**Tuning the mean nearest-neighbour distance of VNi2 (Immm) by thickness of a film with (001) faces**

At which thickness of a film with (001) faces does the mean nearest-neighbour distance of VNi2 (Immm) reach 2.4858 Å, within 0.0010 Å? Calculations with PET-OMat-S in UPET 0.3.1 answer this. Values are available at 7.5, 11.3, 15 and 18.8 Å. Other settings have no entries.

Run 1 is at 18.8 Å. The result is 2.5048 Å. The first result, from an end setting, was too high. Settings on one side are all that is left. We try 15 Å next. The result is 2.5021 Å. The last step went the right way but not far enough. The next run is at 7.5 Å, further on. It gives 2.4855 Å. The result is within the tolerance, so no further run is needed.